The task: find, among 8 crystals of space group Fdd2, a crystal whose band gap is 0.89 eV within 0.06 eV. We run PBE in GPAW 26.7.0, one candidate at a time. We used structures already relaxed with r2SCAN and did not relax them again.

This table gives the known mean atomic mass for every candidate.

| candidate | mean atomic mass (u) |
|---|---|
| HfP2S6 | 48.1 |
| P2Se5 | 65.3 |
| P2O5 | 20.3 |
| Au2O3 | 88.4 |
| TiP2S6 | 33.6 |
| P2S5 | 31.7 |
| ZrP2S6 | 38.4 |
| NaBiTe2 | 121.8 |

Among crystals of space group Fdd2, a higher mean atomic mass has mostly gone with a smaller band gap in earlier results. That guides which candidate we try.

1. First up is P2O5, which gives 5.65 eV.
2. Too high. We move to a higher mean atomic mass and take Au2O3, with 88.4 u, which gives 0.92 eV.

So this crystal is the one we were looking for.